# Searching among crystals of space group P-4m2 for a wanted volume per atom

Which of 10 crystals of space group P-4m2 has a volume per atom of 27.83 Å³, within 0.70 Å³? To find out, I calculated the volume per atom for one candidate at a time. I used PBEsol in the unnamed plane-wave code. The following table gives the mean atomic mass of each candidate, which is already known.

| candidate | mean atomic mass (u) |
|---|---|
| ZnNiO2 | 39 |
| HfTiTe4 | 123 |
| Nb5VNi2 | 79 |
| VWC2 | 65 |
| MgZn3O4 | 36 |
| SiSn3 | 96 |
| ScNbO4 | 34 |
| AlInAs2 | 73 |
| In2Ag2SnSb | 114 |
| Mn3AgN | 57 |

The choice of candidate follows earlier results. For crystals of space group P-4m2, the mean atomic mass and the volume per atom mostly rise together.

1. The first candidate is Mn3AgN. Its volume per atom comes out as 11.55 Å³.
2. Since the value is too low, the search moves to a higher mean atomic mass. The next candidate is HfTiTe4, with 123 u. It gives 27.62 Å³.

This crystal meets the target. No further candidates need to be checked.